The task is to find the biaxial strain in the (0001) plane at which Al4Se3S (P3m1) has a maximum zone-centre phonon frequency without LO shift of 478.25 cm⁻¹, to within 0.60 cm⁻¹. Each run uses PBE+D3(BJ) in VASP 6.6.1. Runs can only be done at -1.5, -1, -0.5 and 0 %. Nothing in between is available.

A first run at -0.5 % gives a value of 473.86 cm⁻¹. The first value lies below the target. Which way to move is not yet known, so a second run follows at -1.5 %, with 479.43 cm⁻¹. The runs at -1.5 % and -0.5 % fall on either side of the target. A run at -1 %, between the two, yields 476.61 cm⁻¹. No available setting meets the tolerance. The neighbours -1.5 % and -1 % bracket 478.25 cm⁻¹, and of these -1.5 % comes closest at 479.43 cm⁻¹. Linear interpolation puts the target near -1.29 %.